## A search among crystals of the Cu3Au type for a chosen maximum zone-centre phonon frequency without LO shift

My question here is which of 11 crystals of the Cu3Au type reaches a maximum zone-centre phonon frequency without LO shift of 276 cm⁻¹, with a tolerance of 4 cm⁻¹. I answered it by calculating candidates one after another with PBE in GPAW. For each candidate I already have the volume per atom from previous calculations, which the following table lists.

```
candidate  volume per atom (Å³)
ScPt3                    16.059
MnPt3                    15.144
Fe3Ge                    12.128
TaIr3                    15.061
Ag3Ru                    16.791
LaPb3                    30.672
InAg3                    18.933
Fe3Sb                    14.162
Ni3Sb                    12.986
TaAg3                    18.044
ScIn3                    23.200
```

Among crystals of the Cu3Au type, a larger volume per atom has mostly gone together with a lower maximum zone-centre phonon frequency without LO shift in earlier results, and I let this guide my choice. The search starts with InAg3. Its maximum zone-centre phonon frequency without LO shift is 140 cm⁻¹. Since the value falls short of the target, the next candidate should have a smaller volume per atom. I chose Fe3Ge (12.128 Å³) and obtained 277 cm⁻¹. That matches the target of 276 cm⁻¹, and the search among the crystals is complete.